For LiAg (P3m1), the Fermi velocity is to be brought to 9.47 ×10⁵ m/s, within 0.01 ×10⁵ m/s, by varying the strain along [11-20] under uniaxial stress. Calculations with PBE in GPAW supply the values. Results can be obtained at 0, +1, +2 and +3 %, but not at intermediate settings.

Run one is made at 0 % and gives 9.58 ×10⁵ m/s. A value too high at the extreme setting leaves settings on one side only. Of these, +1 % comes next. Its result is 9.54 ×10⁵ m/s. By a linear estimate from the two most recent runs, the target lies at about +2.7 %. At +3 %, the nearest available setting, the result is 9.47 ×10⁵ m/s. The target was 9.47 ×10⁵ m/s. This result is within the tolerance, so no further run is needed.